The candidates are 11 crystals of space group I4/mmm, and the target is a density of states near the Fermi level of 0.07 states/eV per atom, within 0.01 states/eV per atom. Calculations with rSCAN in VASP 6.6.1 treat them one at a time. The calculations rest on structures relaxed earlier with PBEsol.

Known values of mean atomic mass for the candidates are as follows.

```
candidate	mean atomic mass (u)
Sr2Fe2S2OF2	45
Hf2Cr3N5	58
Na2PdH2	31
ZrTa2C3	82
Ag2PdH2	65
ZrPd2	101
ZrRu2N3	56
MoSi2	51
ZrTi2C3	37
Ca2Fe2S2OF2	34
CuAg2BN2	53
```

Among crystals of space group I4/mmm, a higher mean atomic mass mostly goes with a higher density of states near the Fermi level, according to earlier results. The search uses this trend to pick the next candidate.

The search opens with ZrPd2, at 0.57 states/eV per atom. With the result above the target, the search moves to a lower mean atomic mass and takes Na2PdH2 (31 u), which gives 0.07 states/eV per atom. This crystal meets the target of 0.07 states/eV per atom, so the search ends after two runs.